The biaxial strain in the (100) plane is sought at which Zr3HfO8 (C222) has a volume per atom of 13.98 Å³, within 0.02 Å³, using calculations with LDA in VASP. Runs could be performed at -1.5, 0, +1.5 and +3 % and at no other settings.

The search starts at 0 %, which gives 13.85 Å³. It is known that stretching a crystal usually gives it more volume. As the current value is too low, the next run uses +3 % and gives 14.11 Å³. By a linear estimate from the last two runs, the target lies at about +1.5 %. The nearest setting, +1.5 %, yields 13.99 Å³. The search thus ends after three runs, the target of 13.98 Å³ being met within the tolerance.